For MgO (rock salt), the thickness of a film with (110) faces that gives a minimum direct gap of 3.239 eV within 0.004 eV is determined with HSE03, using VASP. The geometries used here were obtained from an earlier relaxation with PBE. Runs are possible only at the following settings: 4.5, 10.5, 16.5 and 22.5 Å.

The search is started at 16.5 Å, where 3.228 eV is obtained. The value falls short of the target. Since the direction is not known from a single run, a second run is made at 10.5 Å, giving 3.159 eV.

As the result moved away from the target, the next run is placed on the other side, at 22.5 Å, where 3.239 eV is obtained. The target of 3.239 eV is thereby met within the tolerance. No further runs are needed.